## Finding the thickness of a film with (11-20) faces that gives KClO3 (R3m) a target band gap

At which thickness of a film with (11-20) faces does the band gap of KClO3 (R3m) reach 5.71 eV, within 0.01 eV? We answer this with r2SCAN calculations in the unnamed plane-wave code. Our choice is restricted to 8.6, 11.4, 14.3 and 17.1 Å, because these are the only settings at which a run can be done.

The starting run at 8.6 Å comes out at 5.89 eV.
With the first run at one end of the range giving too high a value, the search can only continue toward the other end. The next step is 11.4 Å, which yields 5.81 eV.
That step helped but did not reach the target, so we continue to 14.3 Å and get 5.71 eV.
That is within the tolerance, and the search ends here.